Here the task is to tune the uniaxial strain along x until the pressure of Be (hcp) is -3.3 GPa, within 0.2 GPa. The runs are done with PBE in the unnamed plane-wave code. You can only run the calculation at the following settings: -3, -2.5, -2, -1.5, -1, +0.5, +1, +1.5, +2, +2.5 and +3 %.

The first run, at -3 %, gives 3.9 GPa. At this point the result is too high, and stretching a crystal lowers the pressure in it. The search therefore continues with -1.5 %, which yields 1.8 GPa. Fitting a straight line through the last two runs gives about +2.14 % for the target. The next run is therefore at +2 %, the nearest available setting, and gives -2.2 GPa. A linear estimate based on the last two runs points to about +2.96 %. We take the nearest available setting, +3 %, which gives -3.3 GPa. That meets the target of -3.3 GPa within the tolerance, and the search ends.

All runs so far are summarised below, listed in the order in which they were made.

| strain (%) | pressure (GPa) |
|---|---|
| -3 | 3.9 |
| -1.5 | 1.8 |
| 2 | -2.2 |
| 3 | -3.3 |